## Locating the pressure at which LiH2N (I-4) attains a required band gap

At which pressure does the band gap of LiH2N (I-4) come to 3.712 eV within 0.030 eV? This was determined from a series of PBEsol calculations performed with CP2K. Runs are available at 0, 2, 4 and 6 GPa and at no other settings.

A calculation at 0 GPa gives a value of 3.246 eV.

Since the first run was made at an extreme setting and the value obtained was too low, the remaining settings all lie on one side. Of these, 4 GPa is the next, and it gives 3.712 eV.

This meets the target within the tolerance, and the search is therefore complete.